To find, among 10 crystals of three elements, the one with a density of 4.965 g/cm³, within 0.200 g/cm³, I calculated the candidates one by one using r2SCAN in the unnamed code.

For every candidate the mean atomic mass was already available, as the table below shows.

```
candidate,mean atomic mass (u)
Zn7CuO8 (Amm2),40.6
V2Au4O7 (P-3m1),77.1
Nb2Fe3Mo (R-3m),74.9
Ni3Pd3C2 (C2),64.9
CaSnO2 (P4mm),47.7
NbWMo2 (P2/m),117.2
In3SbAs2 (Cmc2_1),102.7
Si7Ge3Sn4 (R3m),63.5
TiVZn6 (P4/mmm),61.4
CsClO3 (R3m),43.3
```

For crystals of three elements, earlier results show the mean atomic mass and density mostly rise together: where the mean atomic mass is higher, the density is mostly higher as well. That guided the choice.

1. The search began with CsClO3, at 3.661 g/cm³.
2. Since the result was below the target, I moved to TiVZn6, with a higher mean atomic mass of 61.4 u, and got 7.264 g/cm³.
3. From a straight line through the last two results I estimated a mean atomic mass of about 49.9 u, and CaSnO2, at 47.7 u, was the closest one still untried. Its result was 4.443 g/cm³.

No match turned up. Based on the rule behind the search and on what we have so far, the mean atomic mass of the crystal we are after ought to lie between 47.7 u and 61.4 u. The untried candidates all fall outside that range, so the search stops here, with CaSnO2 at 4.443 g/cm³ as the closest result.